The target is a change in volume per atom of -4.21 % for AlCuO2 (R-3m), within 0.30 %. I varied the pressure and calculated each setting with PBEsol in VASP 6.6.1. At the moment the only settings I can compute are 4, 8, 12 and 16 GPa.

The first run, at 4 GPa, gives -2.19 %. Since the first run already used a setting at the end of the range, there was nowhere to go but back. Its value had been too high. I moved to 12 GPa. That run gives -5.93 %. A straight line through the last two runs reaches the target at about 8.3 GPa. The nearest available setting is 8 GPa, which gives -4.15 %. So the answer is 8 GPa, where the result is -4.15 %. The search took three runs.